## Finding the share of Ge replaced by Si that gives Ge3N4 (Fd-3m) the wanted volume per atom

Here we search for the share of Ge replaced by Si that gives Ge3N4 (Fd-3m) a volume per atom of 8.579 Å³, within 0.080 Å³. Each run is a calculation with PBEsol in VASP. One practical point before we go on: calculations can be done only at 0, 33.3, 66.7, 83.3 and 100 %.

At 100 %, the first calculation gives 8.301 Å³. Here is what we know so far: the first run used the end of the range, and its value is too low. The remaining settings all lie on one side of it. Trying 66.7 % next, we get 8.846 Å³. A linear estimate based on the last two runs points to about 83 %. At 83.3 %, the nearest available setting, the result is 8.573 Å³. That is close enough to the target of 8.579 Å³, so the search stops here after three runs.